This section concerns the strain along [010] under uniaxial stress needed for the mean nearest-neighbour distance of Al4BiSbP2 (Pmm2) to reach 2.484 Å, within a tolerance of 0.001 Å. I ran MACE-MPA-0 calculations in MACE at successive settings. Calculations can be carried out only at the following settings: -2.4, -1.2, 0, +1.2 and +2.4 %.

The initial calculation at 0 % resulted in 2.489 Å. Given that stretching a crystal usually moves its atoms apart, and that the value so far was too high, the appropriate next setting was -2.4 %. At this setting I found 2.479 Å. From a linear estimate through the last two points, the target should lie at roughly -1.2 %. I chose -1.2 % as the nearest available setting, which gave 2.484 Å. The result agrees with the target within the tolerance, and the search was complete after three runs.